Selecting from crystals that contain selenium by density

Sought is the one among 12 crystals that contain selenium whose density equals 8.39 g/cm³ within 0.10 g/cm³. Each candidate is calculated in turn with MACE-MPA-0+D3(BJ) using MACE. For each candidate, the table gives the known mean atomic mass.

```
candidate      structure  mean atomic mass (u)
In8Se5S3              Cm                  88.1
ZrHf2SnSe8         I-42m                  99.9
GaIn3Se4            P3m1                  91.3
Hg3SeS2               C2                 124.1
In3Sb3Te4SeS4         Cm                  95.2
Sb2SeS2             Pnma                  77.3
WSeS                Imm2                  98.3
Al2CuAgSe4           I-4                  67.7
AsSe               P-3m1                  76.9
Sn2Se3S            P-3m1                  84.4
Bi2Sb2TeSe2S3         Pm                 104.3
SnSeS               C2/m                  76.6
```

Since earlier results for crystals that contain selenium show a higher density mostly where the mean atomic mass is higher, the candidates are chosen with this in mind. For Bi2Sb2TeSe2S3, the first candidate, the result is 6.42 g/cm³. For Hg3SeS2, chosen for its higher mean atomic mass of 124.1 u after a result that was too low, the calculation gives 8.30 g/cm³. The target of 8.39 g/cm³ is met within the tolerance by this crystal, and no further candidates are needed.